The target for Al3Cu2 (P-3m1) is a minimum optical phonon frequency of 126 cm⁻¹, within 1 cm⁻¹. The setting to find is the biaxial strain in the (0001) plane, and PBE calculations in the unnamed code are used for it. Calculations can be done at -1.6, -0.8, 0, +0.8 and +1.6 % and at no other setting.

The first run, at -1.6 %, gives 130 cm⁻¹. Too high on the first run, at the edge of the range. Only one direction is left to search. With 0 %, the result is 117 cm⁻¹.

The linear estimate from the last two runs is about -1.11 %. The closest available setting is -0.8 %, and it gives 124 cm⁻¹. No available setting hits 126 cm⁻¹. It lies between the results of the neighbouring settings -1.6 % and -0.8 %, and both miss the tolerance. Closest is -0.8 % at 124 cm⁻¹. By linear interpolation, the target would be reached at about -1.07 %.